The aim is to find the biaxial strain in the (010) plane that brings the mean nearest-neighbour distance of In4As3N (Pmm2) to 2.3753 Å within 0.0010 Å, using LDA calculations performed in VASP 6.6.1. The available runs are restricted to the settings -2, -1, 0, +1 and +2 %.

The first run, at 0 %, gives 2.3823 Å. The last value was too high. Because stretching a crystal usually moves its atoms apart, the search continued at -2 %, where the value is 2.3694 Å. From the last two runs, a linear estimate puts the target at approximately -1.1 %. The next run is therefore at -1 %, the nearest setting available, and gives 2.3756 Å. The result agrees with the target of 2.3753 Å within the tolerance, so no further run is needed.